### The pressure needed for a chosen density in Si2GeSnO8 (Cmmm)

The question is at which pressure the density of Si2GeSnO8 (Cmmm) reaches 5.596 g/cm³, within 0.020 g/cm³. We answer it with PBEsol calculations in VASP. Any run has to use one of 0, 5, 10, 15 and 20 GPa. Settings in between are not available.

We start at 10 GPa and get 5.809 g/cm³. The value so far is too high. Since pressure raises the density, the next setting to try is 5 GPa, and it gives 5.707 g/cm³. A linear estimate through the last two runs points to about -0.4 GPa. We run the nearest setting, 0 GPa, and obtain 5.598 g/cm³. The result matches 5.596 g/cm³ within the tolerance, which ends the search after three runs.